The search covers 13 crystals that contain tin, looking for one with a volume per atom of 31.5 Å³, within 0.7 Å³. Each candidate is calculated separately with r2SCAN+rVV10 in VASP 6.6.1. For each candidate, the table below gives its mean atomic mass, which is known beforehand.

| candidate | mean atomic mass (u) |
|---|---|
| SiSnC2 (R3m) | 42.7 |
| GeSnTe4 (P-3m1) | 117.0 |
| CuSn3O4 (P4mm) | 60.5 |
| Si11Sn (C2) | 35.6 |
| PtSn4Se10 (P-3m1) | 97.3 |
| SnPbO2 (Pmma) | 89.5 |
| GeSnTeS (R3m) | 87.8 |
| PtSnS4 (P2/m) | 73.7 |
| GeSnO3 (C2/m) | 47.9 |
| CdSnS2 (P-6m2) | 73.8 |
| SnO (rock salt) | 67.4 |
| SnPbI4 (R-3m) | 138.9 |
| SnTe2 (P6_3mc) | 124.6 |

Among crystals that contain tin, a higher mean atomic mass has mostly gone with a larger volume per atom in earlier results, and the search uses this to pick candidates. The first candidate is Si11Sn, with a volume per atom of 21.0 Å³. That is too low, so the next candidate should have a higher mean atomic mass: CdSnS2, at 73.8 u. It gives 30.9 Å³. The value lies within the tolerance, which makes this crystal the answer to the search.